**Controlling the mean nearest-neighbour distance of Cs2NaYBr6 (Fm-3m) with the biaxial strain in the (001) plane**

For Cs2NaYBr6 (Fm-3m), we look for the biaxial strain in the (001) plane that brings the mean nearest-neighbour distance to 3.0358 Å, allowing a tolerance of 0.0005 Å. Each run is an rSCAN calculation in VASP. We are restricted here to a fixed set of settings, namely -0.8, 0, +0.8 and +1.6 %.

Our starting point is 0 %. There the result is 3.0316 Å. We know that stretching a crystal usually moves its atoms apart. With the current value too low, this points to +0.8 % as the next setting, and the run there gives 3.0343 Å. A straight line through the last two runs reaches the target at about +1.24 %. The nearest setting available is +1.6 %, which gives 3.0370 Å. At this point the search stops. The results for +0.8 % and +1.6 %, two adjacent settings, enclose the target of 3.0358 Å, but neither is within the tolerance, and no setting lies between them. Of the two, +1.6 % comes closest with 3.0370 Å. Interpolating linearly, one would expect the target near +1.24 %.